# Formation energy across crystals of space group P-31m: progress toward a match

Which of 11 crystals of space group P-31m has a formation energy of -1.575 eV/atom, within 0.070 eV/atom? To answer this, we calculated the formation energy of the candidates one at a time, with r2SCAN+D3(BJ) in the unnamed code. The table below gives the mean atomic mass of each candidate, which was known before the search began.

| candidate | mean atomic mass (u) |
|---|---|
| HfTi2Se6 | 83.12 |
| YSiTe3 | 99.96 |
| ScSiSe3 | 61.99 |
| Zn2Al7 | 35.51 |
| ScSiS3 | 33.84 |
| GaGeTe3 | 105.03 |
| GeBiTe3 | 132.88 |
| Ti6NO2 | 37.02 |
| Li2SnF6 | 27.40 |
| CaRu2O6 | 37.58 |
| ScSiTe3 | 91.17 |

Within crystals of space group P-31m, earlier results show the mean atomic mass and the formation energy rising together for the most part, with a higher mean atomic mass mostly meaning a higher formation energy, and this informed the order of the search.

A first calculation, for YSiTe3, yielded a formation energy of -0.918 eV/atom.

This is too high, so we turned next to a crystal with a lower mean atomic mass, namely HfTi2Se6, whose mean atomic mass is 83.12 u. It gave -1.372 eV/atom.

That was higher than wanted, so the search continued with ScSiSe3, which has a lower mean atomic mass at 61.99 u. Its result was -1.227 eV/atom.

The result for ScSiSe3 moved away from the target, contrary to the rule of thumb, so the mean atomic mass is evidently not all that counts. We continued the search from there. Since the value lay above the target, the next candidate was CaRu2O6, which has a lower mean atomic mass of 37.58 u, and its calculation returned -1.573 eV/atom.

That matches the target of -1.575 eV/atom, and the search was complete.